For K2SnBr6 (P2_1/c), the volume per atom should come to 32.112 Å³, within 0.020 Å³, and the task is to find the biaxial strain in the (001) plane that does this. Calculations are made with PBEsol in VASP. The calculations can be set up at -1.5, -1, -0.5 and 0 %, and at no other settings.

I start at 0 %, which gives 32.520 Å³. The value so far is too high. Since stretching a crystal usually gives it more volume, the next run moves to -0.5 %, which gives 32.367 Å³. From the last two runs, a linear estimate gives -1.33 %. The closest setting available is -1.5 %, and it gives 32.124 Å³. The result is within the tolerance, so no further runs are needed. The search took three runs in total.